### Crystals that contain rubidium screened for a target minimum direct gap

Calculations with LAK in VASP are used to identify which of 14 crystals that contain rubidium has a minimum direct gap of 6.32 eV, to within 0.20 eV. They are done one candidate at a time. Structural relaxation was carried out beforehand, with PBEsol. The table below lists the candidates together with their mean atomic mass, which is already known.

```
candidate    structure  mean atomic mass (u)
RbTlO           P4/nmm                   102
Rb2TeBr3Cl3        R3m                    72
CsRbTiF6          P3m1                    42
RbCl         CsCl type                    60
Rb2PbO3           Cmcm                    71
RbHfAgTe3       P2_1/m                   126
Rb4HfPtBr12      P-3m1                    93
RbYMg4As4         P2/m                    57
Rb2GeSe3          C2/m                    80
CsRbPb2I6       P4/mmm                   139
RbKI2O8           R-3m                    42
RbTlO2            R-3m                    80
Rb6CuAuO2        P-6m2                    81
RbLiMgF4        P4/mmm                    28
```

In earlier results for crystals that contain rubidium, the mean atomic mass and the minimum direct gap mostly move in opposite directions: a higher mean atomic mass goes with a smaller minimum direct gap. This is used to select the next candidate. The calculation for Rb2GeSe3, the first candidate, yields 2.07 eV. This is too low, so a crystal with a lower mean atomic mass is chosen next: RbLiMgF4, with a mean atomic mass of 28 u. It gives 6.24 eV. Since this is within the tolerance, this crystal is the one that was looked for.